Using PBE in the unnamed plane-wave code, we searched among 12 crystals that contain cobalt for one whose maximum atomic spin moment is 0.44 μB, allowing a deviation of 0.10 μB, and calculated the candidates one by one. For each of the candidates, the density of states near the Fermi level is available from previous calculations, as shown below.

| candidate | DOS within 0.2 eV of the Fermi level (states/eV per atom) |
|---|---|
| SrCoO3 (cubic perovskite) | 0.68 |
| CoH (rock salt) | 0.63 |
| Co2CuPd (P4mm) | 0.89 |
| ZrCoF6 (Fm-3m) | 0.90 |
| FeCoPd2 (F-43m) | 1.04 |
| Co3W (P6_3/mmc) | 0.65 |
| Fe3CoB2 (Fmm2) | 0.73 |
| MnFe2Co (Imm2) | 0.98 |
| CoNi6Pd (P4/mmm) | 1.41 |
| Mn3Co3Pt2 (P4mm) | 0.95 |
| CoPt (P4/mmm) | 1.13 |
| Al2CoNi (P4/mmm) | 0.46 |

For crystals that contain cobalt, previous results indicate that the maximum atomic spin moment tends to be larger where the density of states near the Fermi level is higher, and the choice of the next candidate followed this trend.

We began with SrCoO3 and obtained a maximum atomic spin moment of 1.86 μB. The result was too high. We therefore chose a candidate with a lower density of states near the Fermi level, Al2CoNi with 0.46 states/eV per atom, and obtained 0.53 μB. With this result the sought crystal had been found, and no further candidates were examined.